### Reaching a target lattice parameter b in Sc4AlIn3N8 (Cm) by varying the share of In replaced by Ga

The task is to find the share of In replaced by Ga that brings the lattice parameter b of Sc4AlIn3N8 (Cm) to 3.16 Å, within 0.01 Å. Each run is a WC calculation in SIESTA. Runs are available only at 0, 33.3, 66.7 and 100 %.

At 0 %, the first run yields 3.20 Å. The search starts at the edge of the range of settings. That first value is already too high. So every remaining candidate lies on one side. Next comes 66.7 %. The result is 3.12 Å. The last two runs define a straight line. That line hits the target at roughly 33 %. The run at 33.3 %, the nearest setting, gives 3.16 Å. The target was 3.16 Å. This result lies within the tolerance, so we stop after three runs.